## Choice of strain along [100] under uniaxial stress for a target volume per atom in CoAs2 (Pnnm)

At what strain along [100] under uniaxial stress does CoAs2 (Pnnm) have a volume per atom of 15.760 Å³, to within 0.006 Å³? I find out with calculations in GPAW, using PBE. The available settings are limited to -1, 0, +1 and +2 %. No other settings can be run.

The first run, at −1 %, gives 15.689 Å³. I next try 0 %, because the current value is too low and stretching a crystal usually gives it more volume. The run gives 15.724 Å³. A linear estimate from the last two runs puts the target near +1.0 %. I run at +1 %, the closest available setting, and get 15.763 Å³. This meets the target of 15.760 Å³ within the tolerance, so no further run is needed.